We search 12 crystals of four elements for one with an elastic constant C33 of 133.43 GPa, give or take 10.00 GPa, running MACE-MPA-0 in MACE for one candidate at a time. The mean nearest-neighbour distances of the candidates come from earlier calculations and are listed below.

| candidate | mean nearest-neighbour distance (Å) |
|---|---|
| AlIn3SbN3 (R3m) | 2.12 |
| Sr2TiRuO6 (I4/m) | 2.11 |
| HfCo6Si2Ge4 (P-6m2) | 2.40 |
| Ga5InAs4P2 (R3) | 2.44 |
| Ca3TaAs2C (P-6m2) | 2.63 |
| In2BAsP2 (I-4m2) | 2.36 |
| CaNbAsO6 (P312) | 1.95 |
| SrTiAl2O6 (P4/mmm) | 1.98 |
| K2TaVO6 (P4/mmm) | 2.11 |
| MgCu2SiS4 (P-3m1) | 2.21 |
| Al2CuAgO4 (P-6m2) | 1.94 |
| Zr2HfTiSe8 (P-42m) | 2.60 |

Within crystals of four elements, earlier results show that a larger mean nearest-neighbour distance mostly means a lower elastic constant C33. The search relies on this rule for these crystals only. Al2CuAgO4 goes first, with an elastic constant C33 of 463.45 GPa. That is too high, so we move to a crystal with a larger mean nearest-neighbour distance: Zr2HfTiSe8, at 2.60 Å. It gives 124.18 GPa. This crystal fits 133.43 GPa, so the search closes after two runs.